This section looks for a crystal among 9 films with (010) faces whose electron affinity is 1.6 eV, within 0.1 eV. Candidates are calculated one after another with HSE06@PBE in GPAW. These calculations start from structures that had already been relaxed with PBEsol. Listed below is the band gap of the candidates, as found in earlier calculations.

```
candidate,crystal structure,film,band gap (eV)
Ge2PNO(010),Cc,6.2 Å,2.238
Si2Ge2Cl(010),–,"13 Å, H-capped, Cl at the surface",0.908
ZrHfO4(010),Pmmn,7.1 Å,5.411
Si2N2O(010),Cmc2_1,11.0 Å,4.629
Li3AuS2(010),Ibam,16.9 Å,2.711
Cd2SnO4(010),Pbam,5.0 Å,2.235
MgCd3Se2S2(010),Cm,6.3 Å,2.769
AlGa2In3As3P3(010),Cm,6.1 Å,1.004
GeSnS2(010),Cm,5.9 Å,0.839
```

Among films with (010) faces, a larger band gap has mostly gone with a smaller electron affinity in earlier results, and the search uses this as a guide.

Starting with GeSnS2(010), the calculation gives 3.7 eV.

The result exceeds the target. Moving to a larger band gap, the next candidate is MgCd3Se2S2(010) (2.769 eV), which gives 3.7 eV.

That is too high, so a crystal with a larger band gap comes next: ZrHfO4(010), with 5.411 eV. It gives 1.6 eV.

With this result, the search has found its crystal.